**Which biaxial strain in its plane gives the wanted film height for TlI (single layer)**

The task is to find the biaxial strain in its plane at which the film height of TlI (single layer) reaches 3.39 Å, within 0.01 Å. Calculations with r2SCAN in VASP answer it. Settings are fixed in advance. They are 0, +0.5, +1 and +2 %, and runs are possible at these only.

The opening run uses 0 %. It yields 3.48 Å.

No setting lies past the one used first. That first value was too high. The search can therefore move in one direction only. It moves to +0.5 %, which gives 3.46 Å.

A linear estimate from the last two runs points to about +2.25 %. The closest setting that can be used is +2 %. The result there is 3.39 Å.

The target is met. The search ends here, after three runs.

The table lists all runs described above. They appear in the order they were made.

| strain (%) | height (Å) |
|---|---|
| 0 | 3.48 |
| 0.5 | 3.46 |
| 2 | 3.39 |